Here we search 10 crystals of space group P-42m for one with a minimum direct gap of 5.218 eV, with a tolerance of 0.100 eV. Each step is a PBE0@PBE calculation in GPAW 26.7.0 for a single candidate. The structures used here were relaxed beforehand with PBE, another method.

Here is the mean atomic mass of each candidate, known before the search begins.

| candidate | mean atomic mass (u) |
|---|---|
| Y2GaInN4 | 52 |
| Zr2HfGeSe8 | 89 |
| MgZn2CdO4 | 41 |
| Al5Ga2InN8 | 31 |
| Zr2HfGeO8 | 47 |
| Al6GaBN8 | 22 |
| Al6GaBP8 | 31 |
| Zr2HfGeS8 | 58 |
| Si6GeSn | 45 |
| MgZn2SnO4 | 42 |

Earlier results tell us something helpful about crystals of space group P-42m: those with a higher mean atomic mass mostly have a smaller minimum direct gap. We let this guide the search. Our first calculation is for MgZn2SnO4, with a result of 2.331 eV. Since the value falls short, we look for a lower mean atomic mass. Al6GaBN8 has 22 u, and its result is 5.170 eV. This crystal matches the target closely enough, and the search is complete.